Selection of crystals that contain titanium by bulk modulus

This search looked among 14 crystals that contain titanium for one with a bulk modulus of 91.9 GPa, within 7.0 GPa. Candidates were calculated one after another using PET-OMAD-S in UPET 0.3.1.

The formation energy of each candidate was known from earlier calculations and is listed below.

| candidate | structure | formation energy (eV/atom) |
|---|---|---|
| ZrTi3C4 | Pm-3m | -0.85 |
| TiWSiGe | Pmm2 | -0.27 |
| TiV2Si6 | C222 | -0.61 |
| Ti3W3Si4 | Amm2 | -0.60 |
| TiTa2Nb2C5 | Cm | -0.75 |
| ScTi6W | P-6m2 | 0.11 |
| TiRu | CsCl type | -0.75 |
| Ti3WSi2Ge2 | Pmm2 | -0.42 |
| Ti3AlGe | Pm-3m | 0.23 |
| Ti10SiGe5 | Amm2 | -0.78 |
| TiSnAs2Te2 | Imm2 | -0.31 |
| TiVW2N2 | Imm2 | -0.74 |
| TiNb2Ru3 | P4/mmm | -0.37 |
| Ti2AlCu | Pmmm | -0.23 |

Candidates were chosen using a trend seen in earlier results for crystals that contain titanium, where a higher formation energy mostly came with a lower bulk modulus. The search started from ScTi6W, which gave 120.1 GPa. Since the value was too high, Ti3AlGe was calculated next, as its formation energy of 0.23 eV/atom was higher. The result was 92.3 GPa. The value was within the tolerance, so this crystal was taken as the result of the search.